For Cr3Te4 (C2/m), which biaxial strain in the (010) plane gives a volume per atom of 23.89 Å³, within 0.05 Å³? I find out by running PET-OMat-S calculations in UPET. Keep in mind that the calculations cover just -3, -2, -1 and 0 %. Values in between were not computed.

I begin with 0 %, which yields 24.89 Å³. The current result is too high. I use the fact that stretching a crystal usually gives it more volume to choose the side, and run -2 %. The result is 24.25 Å³. By a straight line through the two most recent points, the target lies at about -3.1 %. At -3 %, the closest setting I can use, I get 23.91 Å³. This is within the tolerance of the target, so I stop here after three runs.

The following table gathers the runs described above, listed in the order I ran them.

```
strain (%)  volume per atom (Å³)
0                          24.89
-2                         24.25
-3                         23.91
```